# Finding the biaxial strain in the (001) plane that gives MgF2 (rutile) a chosen density

At which biaxial strain in the (001) plane does the density of MgF2 (rutile) reach 3.267 g/cm³, to within 0.008 g/cm³? Calculations with r2SCAN+D3(BJ) in the unnamed plane-wave code are used to find out. The choice of settings is limited to -3.6, -2.4, -1.2 and 0 %, and no further values can be calculated.

The search starts at -3.6 %. The result there is 3.370 g/cm³. The value so far is too high. Since stretching a crystal usually lowers its density, the next setting to try is -2.4 %, which gives 3.317 g/cm³. The last two points, joined by a straight line, reach the target at about -1.3 %. The closest available setting, -1.2 %, gives 3.265 g/cm³. The result falls within the tolerance, so no further runs are needed. In all, three runs were made.